This problem asks for the pressure that brings the lattice parameter c of In2SbAs (P-4m2) to 6.180 Å, within 0.010 Å. Each run is a PBE calculation in VASP 6.6.1. Calculations can be carried out only at the following settings: 0, 2, 4 and 6 GPa.

At 0 GPa, the first calculation yields 6.408 Å. With the value too high, the choice of the next setting follows from physics: pressure usually shortens the lattice parameters. The run at 4 GPa gives 6.238 Å. The straight line through the two most recent results meets the target at roughly 5.4 GPa. At 6 GPa, the nearest setting available, the result is 6.174 Å. The target is thus met within the tolerance, and the search concludes after three runs.